I wanted to find which of 8 films with (001) faces that contain silicon has a work function of 4.581 eV, within 0.020 eV, calculating the work function for one candidate at a time with PBEsol in VASP 6.6.1. The table below gives the mean nearest-neighbour distance of each candidate, taken from earlier calculations.

| candidate | crystal structure | film | mean nearest-neighbour distance (Å) |
|---|---|---|---|
| TiPdSi2(001) | P2_1/m | 13.7 Å | 2.424 |
| WSi2(001) | I4/mmm | 15.6 Å | 2.566 |
| TiNbSi4(001) | C2/m | 14.3 Å | 2.477 |
| NiSi(001) | Pmmn | 18.7 Å | 2.331 |
| Ru2SiGe(001) | P2_1 | 4.8 Å | 2.425 |
| Ta2VSi6(001) | C222 | 19.4 Å | 2.520 |
| MoSi2(001) | I4/mmm | 15.7 Å | 2.556 |
| HfSi2(001) | Cmcm | 5.5 Å | 2.525 |

To choose among the candidates, I rely on earlier results for films with (001) faces that contain silicon, which show that those with a larger mean nearest-neighbour distance mostly have a smaller work function. Starting candidate: Ru2SiGe(001), result 4.778 eV. The result is above the target. Next came Ta2VSi6(001), with a larger mean nearest-neighbour distance of 2.520 Å, which gave 4.056 eV. From a straight line through the last two results, the target lies at a mean nearest-neighbour distance of about 2.451 Å. The run for TiNbSi4(001), the nearest remaining candidate at 2.477 Å, gave 4.460 eV. After three runs, I am ending the search without a match. Based on the results so far and the rule guiding the search, the crystal I am looking for should have a mean nearest-neighbour distance between 2.425 Å and 2.477 Å, but none of the untried candidates falls in that range. The closest result was that of TiNbSi4(001), with 4.460 eV.